Search among crystals of space group P-6m2 for a target Fermi velocity

Objective: identify which of 8 crystals of space group P-6m2 has a Fermi velocity of 4.48 ×10⁵ m/s, within 0.05 ×10⁵ m/s. The Fermi velocity is calculated for one candidate at a time with rSCAN in GPAW 26.7.0. The geometries are those obtained from an earlier relaxation with PBE.

The following table gives the mean atomic mass of every candidate, which is available in advance.

```
candidate  mean atomic mass (u)
TiBeB                      22.6
VWC2                       64.7
Cr2AsP                     52.5
Ni2SeS                     57.1
TaNbC2                     74.5
TaVC2                      64.0
TaNbP2                     84.0
NbVC2                      42.0
```

For crystals of space group P-6m2, earlier results indicate that mean atomic mass and Fermi velocity mostly move in opposite directions: a higher mean atomic mass goes with a lower Fermi velocity. This relation is used to select candidates. Starting with Ni2SeS, the calculation yields a Fermi velocity of 3.70 ×10⁵ m/s. The value is too low. TiBeB, with its lower mean atomic mass of 22.6 u, is calculated next and yields 5.11 ×10⁵ m/s. Joining the last two results by a straight line gives a mean atomic mass of about 38.0 u for the target. The closest candidate left is NbVC2, at 42.0 u, which yields 4.51 ×10⁵ m/s. This is the crystal that was looked for. No further candidates are examined.